Which of the 11 crystals that contain tantalum has a formation energy of -0.399 eV/atom? A result within 0.030 eV/atom is accepted, and the formation energy is obtained for each candidate separately from PET-OMAD-S calculations in UPET 0.3.1. The following values of the mean nearest-neighbour distance are available from earlier calculations.

| candidate | structure | mean nearest-neighbour distance (Å) |
|---|---|---|
| TaWMoN3 | P3m1 | 2.172 |
| TaWC2 | Fd-3m | 2.192 |
| TaVMoC2 | R3m | 2.100 |
| HfTaSi | Ima2 | 2.640 |
| Ta3Al | Pm-3n | 2.650 |
| TiTa2VSi4 | Pmm2 | 2.588 |
| Ta6NbC7 | Immm | 2.213 |
| ScTaGe2S6 | Fm-3m | 2.574 |
| Ti2TaC2N | P-3m1 | 2.144 |
| Ta4C3N | Pm-3m | 2.212 |
| Zr3Ta2 | P3m1 | 3.011 |

Earlier results for crystals that contain tantalum show a tendency for a larger mean nearest-neighbour distance to go with a higher formation energy, and this tendency guides the search. A first calculation is made for TaWMoN3, giving -0.734 eV/atom. As the result is too low, ScTaGe2S6 is taken next, its mean nearest-neighbour distance of 2.574 Å being larger. The calculation gives -0.395 eV/atom. This crystal is therefore the one sought, and the search is ended.